## Adjustment of strain along a shortest lattice vector under uniaxial stress to reach the required ionisation energy of TiBr2 (single layer)

At which strain along a shortest lattice vector under uniaxial stress does the ionisation energy of TiBr2 (single layer) come to 4.558 eV, within 0.005 eV? r2SCAN+rVV10 calculations in VASP 6.6.1 were used to find out. No runs could be made outside the settings -1.2, 0, +1.2 and +2.4 %.

The first run, at 0 %, gave 4.618 eV. The result exceeded the target, and a single run did not show which way to go. A second run at +2.4 % gave 4.555 eV. This satisfied the target value, 4.558 eV, within the tolerance. The search was stopped after two runs. Interpolated between the runs, exactly 4.558 eV would have been reached at about +2.29 %.